Target: an effective electron mass of 0.445 mₑ for CaMg2HgO4 (R3m), with a tolerance of 0.004 mₑ. The setting to vary is the pressure, and the calculations use PBE+D3(BJ) in VASP. We can only run the calculations at 0, 5, 10, 15 and 20 GPa.

The search opens with a run at 0 GPa, which gives 0.357 mₑ. The value from the first run, made at the extreme setting, is too low. With only one direction left, we take 10 GPa next. The result is 0.403 mₑ. A linear estimate based on the last two runs gives 19.1 GPa. Next is 20 GPa, the closest available setting, with a result of 0.442 mₑ. That is within the tolerance, and the search ends after three runs.